Using GPAW 26.7.0 and HSE06@PBE, we sought the biaxial strain in the (001) plane at which the band gap of Ge3Sn5O8 (P4mm) comes to 0.636 eV, with a tolerance of 0.020 eV. Prior to these runs, each structure was relaxed with r2SCAN+rVV10. The possible settings are -0.75, 0, +0.75 and +1.5 %, and no others.

At 0 %, the starting value is 0.677 eV. The value is too high. With only one point, the direction is unclear, so we try -0.75 %, which gives 0.579 eV. Neither -0.75 % nor 0 %, which are neighbours among the available settings, gives a result within tolerance, although 0.636 eV lies between the two. The nearest result is 0.677 eV, from 0 %. Interpolating linearly gives about -0.31 %.